**Setting the minimum direct gap of GeSnO4 (Cmmm) by adjusting the biaxial strain in the (001) plane**

At what biaxial strain in the (001) plane does GeSnO4 (Cmmm) reach a minimum direct gap of 0.682 eV, to within 0.010 eV? Calculations with PBEsol in VASP 6.6.1 answer this. We can run calculations at 0, +1, +2 and +3 % and at no other settings.

The first run, at +2 %, gives 0.749 eV.

The value is too high, but one run alone does not tell us which way to move. A second run at +3 % gives 0.679 eV.

The result lies within the tolerance, which ends the search after two runs.

Interpolated between the runs, the setting for exactly 0.682 eV is about +2.96 %.